**Selecting one of the crystals of space group P3m1 by its maximum zone-centre phonon frequency without LO shift**

Which of 9 crystals of space group P3m1 has a maximum zone-centre phonon frequency without LO shift of 677.77 cm⁻¹, within 20.00 cm⁻¹? To answer this, we calculate the maximum zone-centre phonon frequency without LO shift of one candidate after another with HSE06 in the unnamed code. We begin from the values of bulk modulus found in earlier calculations, which are given for each candidate in the table.

```
candidate   bulk modulus (GPa)
AlAgS2                    82.0
NiAuSnSb                 103.4
ZrTa2SiC4                190.8
HfTa2SiC4                195.4
Al2GaSbAs2                65.7
InNiAuSn                 101.4
MgZrN2                   180.7
NbVN2                    260.0
HfMoSi2C4                201.2
```

The choice is guided by a tendency seen in earlier results for crystals of space group P3m1: a higher bulk modulus mostly goes with a higher maximum zone-centre phonon frequency without LO shift.

1. Starting with HfTa2SiC4, we obtain 724.53 cm⁻¹.
2. This is too high, so a crystal with a lower bulk modulus is taken next: MgZrN2, with a bulk modulus of 180.7 GPa. It gives 683.38 cm⁻¹.

This crystal is therefore the one sought, and the search ends here.